Which of 16 crystals that contain titanium has a density of 5.3 g/cm³, within 0.2 g/cm³? Calculations with PET-OMAD-S in UPET 0.3.1 are run for one candidate at a time. The mean atomic mass of each candidate needs no new calculation. It is given in the table below.

| candidate | mean atomic mass (u) |
|---|---|
| Ti2CdSi (I4/mmm) | 59.1 |
| Ti2Ru3Mo (P4/mmm) | 82.5 |
| Hf4Ti2CN5 (P-3m1) | 74.3 |
| TiTaN2 (I4_1/amd) | 64.2 |
| TiSe (CsCl type) | 63.4 |
| Zr3Ti2N5 (R-3m) | 43.9 |
| SrTiO3 (P6_3/mmc) | 36.7 |
| Zr2Hf2Ti3N7 (R3m) | 55.8 |
| TiNbAl12W2 (Pmmm) | 52.0 |
| TiSnS4 (I-4m2) | 49.1 |
| Ti4Ge3C (Pm) | 52.7 |
| TiAsTe (Immm) | 83.5 |
| CaTi2Pb2 (P4/nmm) | 110.0 |
| TiTaNbN3 (Amm2) | 60.6 |
| Hf3Ti4N7 (C2/m) | 58.9 |
| Ti5Se2S2 (C2/m) | 51.3 |

Earlier work on crystals that contain titanium links the mean atomic mass to the density. Where the mean atomic mass is higher, the density is mostly higher as well. This guides the selection.

The calculation begins with TiSnS4 and yields 3.4 g/cm³.

The target lies above this value. The next crystal should have a higher mean atomic mass, and TiSe, at 63.4 u, is chosen. Its result is 6.7 g/cm³.

Drawing a straight line through the two latest results gives a mean atomic mass of roughly 57.3 u. Among those left, Zr2Hf2Ti3N7 lies nearest, at 55.8 u. It yields 8.7 g/cm³.

The rule of thumb fails for Zr2Hf2Ti3N7, whose result lies further from the target. Other factors besides the mean atomic mass must play a role. The search proceeds. Since the result is too high, a candidate with a lower mean atomic mass is chosen. Ti5Se2S2 has a mean atomic mass of 51.3 u and gives 5.1 g/cm³.

This is the crystal that was looked for. No further candidate needs to be examined.